# Searching among crystals that contain selenium for a crystal with a target maximum zone-centre phonon frequency without LO shift

Which of 11 crystals that contain selenium has a maximum zone-centre phonon frequency without LO shift of 391 cm⁻¹, within 9 cm⁻¹? The maximum zone-centre phonon frequency without LO shift is calculated for one candidate at a time with PET-MAD-S 1.6 in UPET 0.3.1. For each candidate, the table lists the mean nearest-neighbour distance obtained in earlier calculations.

| candidate | mean nearest-neighbour distance (Å) |
|---|---|
| Pb5Te3SeS (I4mm) | 3.0757 |
| W2MoSe9 (Cmmm) | 2.4456 |
| MgAlSe2I (P2/m) | 2.6021 |
| Cs2Rb2Se3S3 (Cm) | 2.7194 |
| V2SeS (Imm2) | 2.4246 |
| Sn2Pb3SeS4 (R3m) | 2.9605 |
| NaAgSe (P4/nmm) | 2.8569 |
| Hg5SeS4 (Immm) | 2.7518 |
| Zn5TeSe2S2 (I4mm) | 2.4324 |
| CdPb2Te2Se (P3m1) | 2.9078 |
| Zn10TeSe8S (Cm) | 2.4373 |

The choice of candidates is guided by a trend seen in earlier results for crystals that contain selenium: where the mean nearest-neighbour distance is larger, the maximum zone-centre phonon frequency without LO shift is mostly lower. Pb5Te3SeS is calculated first, and its maximum zone-centre phonon frequency without LO shift is 186 cm⁻¹. Because the last result falls short of the target, MgAlSe2I is taken next for its smaller mean nearest-neighbour distance of 2.6021 Å. Its result is 387 cm⁻¹. With this the search is complete. This crystal meets the target of 391 cm⁻¹ within the tolerance.